Finding the strain along [010] under uniaxial stress that gives NiPd2RuSi4 (Pm) a chosen volume per atom

At which strain along [010] under uniaxial stress does the volume per atom of NiPd2RuSi4 (Pm) come to 13.716 Å³? The tolerance is 0.005 Å³. To answer this, I ran r2SCAN calculations in VASP 6.6.1. We were limited to runs at -1, -0.5, 0, +0.5 and +1 %.

At 0 %, the first run gives 13.692 Å³. So far the result is too low. Since stretching a crystal usually gives it more volume, the next setting should be +1 %. The run with +1 % gives 13.744 Å³. The last two runs define a straight line. This line reaches the target at roughly +0.46 %. The run at the nearest setting, +0.5 %, gives 13.717 Å³. The result matches 13.716 Å³ within the tolerance. So the search stops after three runs.

The following table gives each run in the order of calculation.

| strain (%) | volume per atom (Å³) |
|---|---|
| 0 | 13.692 |
| 1 | 13.744 |
| 0.5 | 13.717 |